## Search over biaxial strain in the (0001) plane for a target density of BaAg5 (P6/mmm)

The biaxial strain in the (0001) plane giving a density of 8.571 g/cm³ ± 0.010 g/cm³ for BaAg5 (P6/mmm) is sought. Runs are made with PBEsol in VASP. Calculations can be carried out at -1.6, -0.8, 0, +0.8 and +1.6 % and at no other settings.

The search begins at 0 %, which gives 8.612 g/cm³. The value so far is too high. Since stretching a crystal usually lowers its density, the next setting was taken on the side this indicates: +0.8 %, which gave 8.567 g/cm³. The result lies within the tolerance of the target, so the search was ended after two runs.